Finding the biaxial strain in the (0001) plane that gives CsGeBr3 (R3m) the wanted minimum direct gap

At which biaxial strain in the (0001) plane does the minimum direct gap of CsGeBr3 (R3m) reach 2.616 eV, within 0.002 eV? To answer this I ran calculations with G0W0@PBE in ABINIT 10.8.3. Before these calculations, the structures were relaxed with PBE. As it stands, we can compute results at -2, -1, 0, +1 and +2 % and at no other settings.

The first run, at 0 %, gave 2.667 eV. The result is too high, but a single run cannot indicate the direction. A second run at +2 % gave 2.834 eV.

On a straight line through the two latest runs, the target falls at about -0.6 %. The run at -1 %, the closest available, gave 2.617 eV. As this is within the tolerance, no further runs were needed. The search took three runs in total.